Task: find the biaxial strain in the (001) plane that gave TaAlO4 (Cmc2_1) a mean nearest-neighbour distance of 1.859 Å, to within 0.001 Å. The calculations were done with MACE-MPA-0 in MACE. Runs could be carried out only at 0, +0.75, +1.5 and +2.25 %, so the search was restricted to these settings.

At 0 %, the first calculation gave 1.851 Å.

Given a value that was too low, and given that stretching a crystal usually moves its atoms apart, the search moved to +1.5 %. The calculation returned 1.859 Å.

With the result inside the tolerance around the target of 1.859 Å, the search finished after two runs.